BP (zinc blende): solving for the share of B replaced by Al that yields a given volume per atom

We want to find the share of B replaced by Al at which BP (zinc blende) has a volume per atom of 16.14 Å³, give or take 0.50 Å³. The runs use PBE in CP2K. The set of settings that can be run is fixed to 0, 25, 50, 75 and 100 %.

At 75 %, the first calculation comes out at 18.38 Å³.
This is too high. To find out which way the value moves, we make a second run at 25 % and get 13.96 Å³.
Drawing a straight line through the last two points puts the target near 50 %. We run at 50 %, the closest setting we can use, and get 16.04 Å³.
Since the value is within the tolerance, the workflow stops at this point.